The question addressed was at what biaxial strain in the (110) plane the volume per atom of TiN (rock salt) would be 9.69 Å³, with a tolerance of 0.02 Å³. It was answered by a series of PBE calculations in CP2K. The calculations were restricted to -1.5, -0.75, 0, +0.75 and +1.5 %, and no other settings were available.

Starting at 0 %, the calculation gave a value of 9.58 Å³. The current value was too low, and because stretching a crystal usually gives it more volume, the search turned to the side this implied. At +0.75 % the result was 9.68 Å³. The value was within the tolerance, so the search concluded after two runs.